Here are 14 crystals of space group I-42m. We want one whose formation energy comes to -1.134 eV/atom, within 0.100 eV/atom. Candidates are calculated one after another with r2SCAN in VASP.

The mean atomic mass of each candidate is known in advance, as the table shows:

```
candidate,mean atomic mass (u)
ZrZnCu2Se4,74.95
Zn4Te3Se,90.41
TaW14Mo,178.17
NaLaGe2O6,40.32
KNa2AsO4,28.00
Ga4SbAsP2,67.19
ScTi2AuO6,43.37
ZrHf2TiO8,52.01
BaNbAl2O6,38.02
CdCu2GeSe4,78.50
Cu2HgPbS4,82.89
W3P,145.62
MgZn2CdS4,49.46
In4GeBi2Te,134.68
```

Past calculations on crystals of space group I-42m point to a trend. A higher mean atomic mass mostly comes with a higher formation energy. This guides the choice of candidates.

The first calculation is for CdCu2GeSe4. It yields -0.420 eV/atom. That is too high, so the next candidate should have a lower mean atomic mass. The choice is MgZn2CdS4, whose mean atomic mass is 49.46 u. It gives -1.088 eV/atom. The result falls within the tolerance. This is the crystal the search set out to find.